Task: among 12 films that contain phosphorus, find one whose ionisation energy is 7.83 eV, within 0.03 eV. Candidates are computed one after another. We use PBE+D3(BJ) in Quantum ESPRESSO 7.5. The structures used here come from a relaxation with PBE.

Each candidate's band gap was calculated before. The values are listed here.

```
candidate            crystal structure                    film  band gap (eV)
AlGa2SbPN(010)                       –  7 Å, Sb at the surface           1.50
AlGaPN(11-20)                     P3m1                   7.0 Å           1.46
Al2Ga2BiSbP2(11-20)                  –  8 Å, Bi at the surface           1.07
Al2Ga2SbP2N(11-20)                   –   8 Å, N at the surface           1.30
GaInAsP(11-20)                     R3m                  12.4 Å           0.94
In3AsP2(100)                     I-4m2                   4.3 Å           1.62
AlPO4(001)                        P2_1                   9.0 Å           3.73
Al3As2P(11-20)                    P3m1                   8.0 Å           1.22
Al4AsP3(11-20)                     R3m                   3.9 Å           2.19
Al5As3P2(11-20)                    R3m                   8.0 Å           1.24
In2AsP(11-20)                      R3m                   8.6 Å           0.98
AlGa2P2N(010)                        –   7 Å, P at the surface           1.74
```

Earlier results for films that contain phosphorus show a pattern. Those with a larger band gap mostly have a higher ionisation energy. This guides the choice.

We start with Al2Ga2SbP2N(11-20). The result is 5.24 eV.

Too low. The next candidate needs a larger band gap. We take AlPO4(001), at 3.73 eV. The result is 7.82 eV.

7.82 eV is close enough to 7.83 eV. So AlPO4(001) is the answer, found after two runs.